**The shear strain between [100] and [001] required for a given minimum direct gap of ZnGeP2 (I-42d)**

Calculations with HISS+SOC in the unnamed code are used to find the shear strain between [100] and [001] at which the minimum direct gap of ZnGeP2 (I-42d) comes to 2.29 eV, allowing a deviation of 0.01 eV. Before these calculations, the structures were relaxed with a different method, r2SCAN. Only the settings 0, +1.12, +2.25 and +3.38 % are accessible to calculation.

The initial run is made at +2.25 %. It gives 2.25 eV. The result lies below the target. To establish which way to move, a second run is made at +3.38 %, yielding 2.20 eV. On a linear estimate from the preceding two runs, the target should be met near +1.3 %. The next run is at +1.12 %, the nearest setting available, and gives 2.29 eV. It agrees with the target of 2.29 eV within the tolerance, which concludes the search.